### Screening films with (11-20) faces by band gap

Among 13 films with (11-20) faces, we look for one with a band gap of 2.541 eV ± 0.080 eV. Candidates are calculated one by one with HSE06 in VASP 6.6.1. The mean nearest-neighbour distance of each candidate is known from earlier calculations and listed below.

| candidate | crystal structure | film | mean nearest-neighbour distance (Å) |
|---|---|---|---|
| ScBN2(11-20) | P3m1 | 4.6 Å | 1.62 |
| GaBN2(11-20) | P3m1 | 8.6 Å | 1.60 |
| ZnHgS2(11-20) | R3m | 5.9 Å | 2.34 |
| KZnP(11-20) | P6_3/mmc | 8.1 Å | 2.57 |
| AlCdAsSe(11-20) | R3m | 4.1 Å | 2.43 |
| AlBPN(11-20) | P3m1 | 6.3 Å | 1.69 |
| AlInAs2(11-20) | P3m1 | 8.3 Å | 2.48 |
| MgSnPbSe3(11-20) | P3m1 | 4.1 Å | 2.67 |
| Ge2TeSe(11-20) | R3m | 8.2 Å | 2.63 |
| AlBN2(11-20) | R3m | 5.7 Å | 1.54 |
| ZnAlSbTe(11-20) | R3m | 8.7 Å | 2.63 |
| ZnAlAsSe(11-20) | R3m | 4.0 Å | 2.38 |
| SrGeTeO6(11-20) | P312 | 5.1 Å | 1.87 |

Earlier results for films with (11-20) faces show that those with a larger mean nearest-neighbour distance mostly have a smaller band gap. This guides the choice. Starting with Ge2TeSe(11-20), the calculation gives 1.248 eV. The result is below the target. A smaller mean nearest-neighbour distance is needed, so SrGeTeO6(11-20) (1.87 Å) comes next and gives 3.898 eV. A straight line through the last two results puts the target at a mean nearest-neighbour distance of about 2.26 Å. Of those left, ZnHgS2(11-20) (2.34 Å) is nearest and gives 2.509 eV. This crystal meets the target 2.541 eV, and the search ends.